The question is which of 8 crystals of three elements has a Young's modulus of 57.8 GPa, within 7.0 GPa. The Young's modulus is calculated with PET-OMAD-S in UPET, for one candidate at a time.

The table below lists the volume per atom of each candidate. These values come from earlier calculations.

```
candidate          volume per atom (Å³)
Sn3PbSe4 (Pm-3m)                 26.847
TaNbN (P3m1)                     13.236
TiBeSi (P6_3/mmc)                12.275
Mo2Si3Ge (Aem2)                  13.653
Ti3InN (Pm-3m)                   14.286
ScAlSb2 (R3m)                    31.759
B6Sb5As (Cm)                     17.059
WGeO5 (Amm2)                     12.419
```

For crystals of three elements, a larger volume per atom mostly goes with a lower Young's modulus. The search uses this as a guide.

TiBeSi is the first candidate. Its Young's modulus is 199.4 GPa. Since this is too high, Sn3PbSe4 is chosen next. Its volume per atom, 26.847 Å³, is larger. It gives 57.0 GPa. This crystal fits. Two runs were made in all.